**Adjustment of pressure to reach a set mean nearest-neighbour distance for ZnPbTe2 (R-3m)**

Calculations with r2SCAN in GPAW were used to find at which pressure the mean nearest-neighbour distance of ZnPbTe2 (R-3m) came to 2.937 Å, within 0.003 Å. The runs were restricted to the following settings: 0, 1, 2, 3 and 4 GPa.

The run at 0 GPa came first and gave 2.989 Å. It was known that pressure usually brings the atoms closer together. As the value was too high, 2 GPa was chosen next, and it gave 2.952 Å.

A linear estimate from the last two runs gave about 2.8 GPa, and the calculation was therefore made at 3 GPa, the nearest setting, yielding 2.936 Å. With this value inside the tolerance, the search was complete after three runs.